To find which of 13 films with (001) faces came to an ionisation energy of 4.9 eV, within 0.2 eV, candidates were calculated singly in GPAW with HSE06@PBE. Before these calculations, all structures had been relaxed with PBEsol.

Below, each candidate is listed with its band gap, taken from earlier calculations.

```
candidate     crystal structure                    film  band gap (eV)
ZrSiO4(001)                   –  13 Å, O at the surface            6.3
PbI2(001)                rutile                  11.8 Å            2.5
PbTe(001)             rock salt                  19.3 Å            1.4
Rb2CaH4(001)             I4/mmm                  21.9 Å            4.2
BiSeCl(001)                Pnma                  15.0 Å            2.4
TeO2(001)              P4_32_12                   7.4 Å            4.5
CaSe(001)             rock salt                   5.9 Å            3.6
HfSO(001)                 P2_13                   5.6 Å            3.8
SnF2(001)              P4_12_12                   8.2 Å            4.6
SrS(001)              rock salt                  17.9 Å            3.5
GaCl2(001)                 Pnna                   9.5 Å            4.9
GeSnO4(001)              P2_1/c                  10.2 Å            2.6
SiO2(001)              P4_32_12                   7.0 Å            5.5
```

The search was guided by a trend seen earlier for films with (001) faces: where the band gap was larger, the ionisation energy was mostly higher as well. The search began with ZrSiO4(001), which gave 8.7 eV. Since the value exceeded the target, the next candidate was GeSnO4(001), with a smaller band gap of 2.6 eV. Its result was 8.7 eV. The value lay above the target, so BiSeCl(001), with a smaller band gap (2.4 eV), followed. It gave 6.4 eV. To bring the value down, PbTe(001) was calculated next, its band gap being 1.4 eV and thus smaller. The result was 4.8 eV. This crystal matched the target of 4.9 eV, and the search was ended after four runs.